Among 10 crystals of space group P4/mmm, a crystal with a minimum direct gap of 2.05 eV, within 0.10 eV, was sought by calculating the minimum direct gap of one candidate after another with r2SCAN in the unnamed plane-wave code. The table below lists the candidates together with their formation energy, taken from earlier calculations.

```
candidate   formation energy (eV/atom)
Ba2ZrHfO6                      -3.6266
Sc3InN4                        -1.6009
Sc3GaN4                        -1.6466
Mg5ZnO6                        -2.7327
Ba3Hf2PbO9                     -3.0677
Sc3AlN4                        -1.9082
LiTi2BiO6                      -2.5458
ZrHfSn2O6                      -2.4979
La2YSc3O9                      -3.5615
K2PtCl4                        -1.5846
```

Among crystals of space group P4/mmm, a higher formation energy has in earlier results mostly gone with a smaller minimum direct gap, which served as a guide in choosing the next candidate.

The search begins with Sc3GaN4, which gives 0.63 eV. Since the value falls short of the target, the next candidate is ZrHfSn2O6, whose formation energy is lower at -2.4979 eV/atom. Its result is 2.12 eV. This crystal is therefore the one that was sought, and the search ended there.